To pin down the biaxial strain in the (010) plane at which La2TiO5 (Pnma) had a volume per atom of 15.36 Å³, within 0.04 Å³, a series of SevenNet-0 runs was made in SevenNet. Only a fixed set of settings was available for the simulations: -2, -1, 0, +1 and +2 %.

A first calculation at +2 % yielded 16.12 Å³. The value so far was too high. Since stretching a crystal usually gives it more volume, the next run used 0 %, which gave 15.74 Å³. Fitting a straight line to the last two runs gave an estimate of about -2.0 %. The closest available setting was -2 %, and it yielded 15.38 Å³. The value was within the tolerance of the target, which ended the search after three runs.